## LiBC (P6_3/mmc): finding the thickness of a film with (11-20) faces that gives the wanted minimum direct gap

The task: find the thickness of a film with (11-20) faces at which LiBC (P6_3/mmc) has a minimum direct gap of 0.75 eV, within 0.04 eV. We use r2SCAN in GPAW for each run. The crystal structures were relaxed beforehand with a different method, PBE. The calculations can be done at 4.1, 5.5, 6.9 and 8.2 Å. No other settings are available.

The first try is at 5.5 Å, and it gives 1.02 eV. That is too high. One run does not tell us which way to go, so we try a second setting, 6.9 Å. It gives 1.31 eV. We moved away from the target, so we go the other way. At 4.1 Å we get 0.74 eV. This is close enough to the target of 0.75 eV, and we stop after three runs.